### Finding the biaxial strain in the (001) plane that gives Li3PO4 (Pnma) the wanted mean nearest-neighbour distance

Calculations with PBEsol in VASP 6.6.1 were used to determine the biaxial strain in the (001) plane for which Li3PO4 (Pnma) reaches a mean nearest-neighbour distance of 1.682 Å, within 0.001 Å. The available runs are restricted to -3, -2, -1 and 0 %, and intermediate settings were not computed.

A first calculation at 0 % yields 1.691 Å. Given that stretching a crystal usually moves its atoms apart, a value that is too high points toward -1 %, and the run there gave 1.687 Å. The last two runs, joined by a straight line, suggest roughly -2.3 %, and the nearest setting we could use, -2 %, yields 1.682 Å. With this the target of 1.682 Å is met within the tolerance, and the search is complete.